# Picking a crystal from crystals of space group R-3 by its minimum direct gap

Target: a minimum direct gap of 0.965 eV, with a tolerance of 0.100 eV. Candidates: 11 crystals of space group R-3. Each is calculated in turn with PBEsol in GPAW 26.7.0. Earlier calculations give the following values of formation energy for the candidates:

```
candidate,formation energy (eV/atom)
Na2WSnO6,-2.00
ZnGeO3,-1.66
LaCd2SbO6,-1.85
MgTiF6,-3.47
ZrCu2WO6,-1.94
BaNi2N2O8,-0.72
Ba2TaBiO6,-2.59
In6WO12,-1.75
CdTiO3,-2.33
Zr3SnO8,-2.96
CrIn6O12,-1.56
```

We choose candidates with one rule in mind: in earlier results for crystals of space group R-3, those with a higher formation energy mostly had a smaller minimum direct gap. Candidate one: LaCd2SbO6. Result: 2.018 eV. That result is too high, so a crystal with a higher formation energy comes next: CrIn6O12, whose formation energy is -1.56 eV/atom. It gives 1.024 eV. This is the crystal we were looking for, so the search ends here.